## The mean nearest-neighbour distance of LiBr (rock salt) as a function of the pressure

We seek the pressure at which LiBr (rock salt) has a mean nearest-neighbour distance of 2.62 Å. A deviation of 0.01 Å is accepted. The mean nearest-neighbour distance is calculated with PBE, using CP2K. Calculations are available only at the following settings: 0, 5, 10 and 15 GPa.

The first run, at 0 GPa, gives 2.75 Å.
The current value is too high. We recall that pressure usually brings the atoms closer together. This points to 10 GPa as the next setting, and the calculation gives 2.55 Å.
On a linear estimate, the target lies at about 6.5 GPa. The nearest setting we can use is 5 GPa. There the value is 2.63 Å.
This lies within the tolerance of the target, so the search ends.

For reference, the runs are listed below in the order in which they were made.

```json
[
  {"pressure (GPa)": 0, "mean nearest-neighbour distance (Å)": 2.75},
  {"pressure (GPa)": 10, "mean nearest-neighbour distance (Å)": 2.55},
  {"pressure (GPa)": 5, "mean nearest-neighbour distance (Å)": 2.63}
]
```